Dependence of the mean nearest-neighbour distance of Cd4Te2SeS (Pm) on the biaxial strain in the (001) plane

For Cd4Te2SeS (Pm), the biaxial strain in the (001) plane is varied until the calculated mean nearest-neighbour distance equals 2.610 Å within 0.003 Å. All runs use Stillinger-Weber in LAMMPS. Calculations are available only at the settings -2.4, -1.2, 0, +1.2 and +2.4 %.

The first run, at +1.2 %, gives 2.637 Å. The value so far is too high. Since stretching a crystal usually moves its atoms apart, the next run used 0 %, which gave 2.624 Å.

A straight line fitted to the previous two runs crosses the target at about -1.3 %. The next calculation uses the closest available setting, -1.2 %, and yields 2.609 Å. This meets the target of 2.610 Å within the tolerance, and the search concludes after three runs.